## Screening crystals of space group Imm2 for a chosen density of states near the Fermi level

Among 15 crystals of space group Imm2, one with a density of states near the Fermi level of 0.374 states/eV per atom is sought. The tolerance is 0.040 states/eV per atom. Candidates are calculated one after another with revTPSS in VASP. A prior relaxation with PBEsol provided the structures for these calculations. For every candidate, the mean atomic mass is already known. It is given in the table below.

| candidate | mean atomic mass (u) |
|---|---|
| ZrHfW2Mo2 | 138.22 |
| FeCoPt | 103.29 |
| Al3Co | 34.97 |
| Nb2PbS | 106.27 |
| CoAg3 | 95.64 |
| SrRu2PbO6 | 59.30 |
| CoNiCu2 | 61.18 |
| Ge2Sn3C | 85.57 |
| RbLaCuO3 | 55.99 |
| ZrHfNb2W2 | 137.20 |
| PtIr3 | 192.94 |
| ZrHfCr2W2 | 123.56 |
| Si2Ge3C | 47.68 |
| FeCoPd | 73.73 |
| Hf2Ti2VN5 | 57.37 |

The choice of candidates is guided by earlier results. For crystals of space group Imm2, those with a higher mean atomic mass mostly have a higher density of states near the Fermi level.

1. Candidate 1 is CoNiCu2, with a density of states near the Fermi level of 0.623 states/eV per atom.
2. This is above the target. The next crystal is Si2Ge3C, whose mean atomic mass of 47.68 u is lower. It gives 0.092 states/eV per atom.
3. A straight line through the last two results puts the target at a mean atomic mass of about 54.85 u. Among the remaining candidates, RbLaCuO3 comes nearest, at 55.99 u. It gives 0.150 states/eV per atom.
4. This is below the target. The next crystal is SrRu2PbO6, whose mean atomic mass of 59.30 u is higher. It gives 0.399 states/eV per atom.

The result matches the target of 0.374 states/eV per atom within the tolerance. The search ends with this crystal.